**The strain along [1-100] under uniaxial stress required for a given volume per atom of Co3NiSi8 (R-3m)**

This entry determines the strain along [1-100] under uniaxial stress at which Co3NiSi8 (R-3m) attains a volume per atom of 12.80 Å³, within a tolerance of 0.01 Å³. The calculations use PBE and were run in VASP 6.6.1. It should be understood that results can be obtained solely at -3, -2, -1 and 0 %.

Starting at 0 %, one obtains 12.90 Å³.

At this stage the result is too high. It is known that stretching a crystal usually gives it more volume, and the search therefore moves to -2 %, where the value is 12.81 Å³.

This result agrees with the target of 12.80 Å³ within the tolerance, and the search ends after two runs.